Finding a crystal with a wanted mean nearest-neighbour distance among crystals of space group F-43m

The question here is which of 11 crystals of space group F-43m has a mean nearest-neighbour distance of 2.468 Å, within 0.040 Å. We calculate the mean nearest-neighbour distance one candidate at a time, with revPBE in SIESTA.

The following table gives the mean atomic mass of each candidate, known before the search starts.

\begin{tabular}{lr}
\hline
candidate & mean atomic mass (u) \\
\hline
TiGeO4 & 31 \\
HfGeO4 & 53 \\
SnSiO4 & 35 \\
ZnCuO2 & 40 \\
BaSrZrRuO6 & 51 \\
SrTiSnPbO6 & 56 \\
AlAgPtRu & 108 \\
TiCo4Mo & 63 \\
AlNiCu2 & 53 \\
AlNiAgPt & 97 \\
AlCu2Ru & 64 \\
\hline
\end{tabular}

The search draws on a trend seen in earlier results for crystals of space group F-43m: a higher mean atomic mass mostly comes with a larger mean nearest-neighbour distance.

1. For SnSiO4, the first candidate, we get 1.690 Å.
2. That is too low, so we move to a crystal with a higher mean atomic mass: AlNiAgPt, at 97 u. It gives 2.684 Å.
3. Too high, so we pick a candidate with a lower mean atomic mass. AlCu2Ru has 64 u and gives 2.580 Å.
4. Above target. Going to a lower mean atomic mass, we calculate SrTiSnPbO6 (56 u) and get 2.168 Å.
5. A linear estimate from the last two results points to a mean atomic mass of roughly 62 u. We take TiCo4Mo, at 63 u the nearest one left, and obtain 2.483 Å.

Since the value is within the tolerance, this is the crystal the search was meant to find.